# Search among crystals of space group C2/m for a target volume per atom

Among 13 crystals of space group C2/m, a volume per atom of 15.4 Å³ (tolerance 0.4 Å³) is sought. Each candidate is calculated in turn with PBE+U using VASP 6.6.1. Known values of mean atomic mass for the candidates:

| candidate | mean atomic mass (u) |
|---|---|
| V3CoHgO10 | 38.2 |
| Cs2V2O3F2 | 50.4 |
| MgCoMo2O8 | 33.6 |
| V2CrTl3O6 | 71.9 |
| Ti4Mn2O9F2 | 28.4 |
| V4TlO10 | 37.9 |
| NaFeSn2F11 | 35.0 |
| MnSbPO5 | 36.0 |
| CrSn9O20 | 48.0 |
| Na2Ti7V2O19 | 26.2 |
| K2Mn6O13 | 29.3 |
| Gd3NiIr | 144.5 |
| Rb2Cr6O13 | 32.9 |

In earlier results for crystals of space group C2/m, the volume per atom is mostly larger when the mean atomic mass is higher. This is used to choose the next candidate.

First calculated: MgCoMo2O8, at 13.8 Å³. This is too low, so the next candidate has a higher mean atomic mass: CrSn9O20, with 48.0 u. It gives 12.3 Å³. The result for CrSn9O20 lies further from the target, although the mean atomic mass suggested otherwise. The search continues with this in mind. To bring the value up, V2CrTl3O6 is taken next, with a higher mean atomic mass of 71.9 u. It gives 15.6 Å³. It matches the target of 15.4 Å³. Search complete after three runs.